The question is at which biaxial strain in the (001) plane the volume per atom of NaMgAs (P4/nmm) reaches 21.1 Å³, within 0.1 Å³. I answered it with LDA calculations in GPAW 26.7.0. Runs are restricted to the following settings: -2, -1, 0, +1 and +2 %.

The first run, at 0 %, gives 21.8 Å³. So far the value is too high. The next setting follows from the fact that stretching a crystal usually gives it more volume, which points to -1 %. Its result is 21.5 Å³. From the last two runs, a linear estimate lands at about -2.3 %. At -2 %, the closest setting available, the result is 21.2 Å³. With this result inside the tolerance, the search is complete after three runs.

The table below lists every run from the steps above in chronological order.

```
strain (%)  volume per atom (Å³)
0                           21.8
-1                          21.5
-2                          21.2
```